Suppose we need the volume per atom of Al2CdTe4 (I-4) to be 30.1 Å³, to within 0.1 Å³. At which biaxial strain in the (001) plane does that happen? Calculations with LDA in GPAW can tell us. You cannot pick any value you like here. Runs are possible at -3, -1.5, 0, +1.5 and +3 %, and at no other settings.

As a first run, we take 0 %. This gives 30.5 Å³. So far the value is too high. Since stretching a crystal usually gives it more volume, the next setting should lie on the side this points to, so we try -1.5 %. It gives 30.1 Å³. Since this lies within the tolerance, no further runs are needed.